## Screening crystals of four elements for a chosen maximum zone-centre phonon frequency without LO shift

Aim: find which of 11 crystals of four elements reaches a maximum zone-centre phonon frequency without LO shift of 659.7 cm⁻¹, give or take 20.0 cm⁻¹. Method PET-OMat-S, program UPET, one crystal at a time.

The volume per atom of every candidate is known from earlier calculations. I list them here.

```json
[
  {"candidate": "TiTa2VB4", "structure": "P2/m", "volume per atom (Å³)": 11.409},
  {"candidate": "ZnSnPbSe3", "structure": "P3m1", "volume per atom (Å³)": 33.114},
  {"candidate": "Mn3Co2Ni4Pt3", "structure": "P2/m", "volume per atom (Å³)": 12.749},
  {"candidate": "LuScFe4O8", "structure": "C2/m", "volume per atom (Å³)": 12.364},
  {"candidate": "Mg3Zn3In4N8", "structure": "C2", "volume per atom (Å³)": 14.226},
  {"candidate": "Cd3Ag2Au3Pd4", "structure": "P-3m1", "volume per atom (Å³)": 17.598},
  {"candidate": "Li3Fe3PdO8", "structure": "R-3m", "volume per atom (Å³)": 10.219},
  {"candidate": "Mg2Zn2TeSe3", "structure": "Fmm2", "volume per atom (Å³)": 26.849},
  {"candidate": "HfSi2GeO8", "structure": "Pmmm", "volume per atom (Å³)": 9.764},
  {"candidate": "Cu2SiP2Cl2", "structure": "Fmm2", "volume per atom (Å³)": 23.288},
  {"candidate": "NiCuRhRu", "structure": "F-43m", "volume per atom (Å³)": 12.923}
]
```

Among crystals of four elements, a larger volume per atom has mostly gone with a lower maximum zone-centre phonon frequency without LO shift in earlier results, so I let the volume per atom guide my choice.

1. First candidate: Mg2Zn2TeSe3. Its maximum zone-centre phonon frequency without LO shift comes out as 284.4 cm⁻¹.
2. Too low. I switch to a smaller volume per atom, choosing Mg3Zn3In4N8 at 14.226 Å³: 584.5 cm⁻¹.
3. Linear estimate: a volume per atom of about 11.063 Å³. Among the remaining crystals TiTa2VB4 comes closest at 11.409 Å³. It gives 660.0 cm⁻¹.

It matches 659.7 cm⁻¹ within the tolerance, so this is the crystal I wanted.